The question addressed by these SevenNet-l3i5 calculations in SevenNet is at which strain along [100] under uniaxial stress the maximum zone-centre phonon frequency without LO shift of SnO2 (rutile) equals 720.89 cm⁻¹, within a tolerance of 0.50 cm⁻¹. Runs can be performed at -1.5, -0.75, 0, +0.75 and +1.5 %, and at no settings in between.

The first run, at −1.5 %, gives 728.38 cm⁻¹. The opening run sat at one end of the available settings, and the value it produced was too high. The remaining candidates all lie on one side, so −0.75 % comes next. Its result is 726.17 cm⁻¹. A straight line through the last two runs reaches the target at about +1.04 %. The nearest available setting is +0.75 %, which gives 720.97 cm⁻¹. The value is close enough to the target, and the search ends after three runs.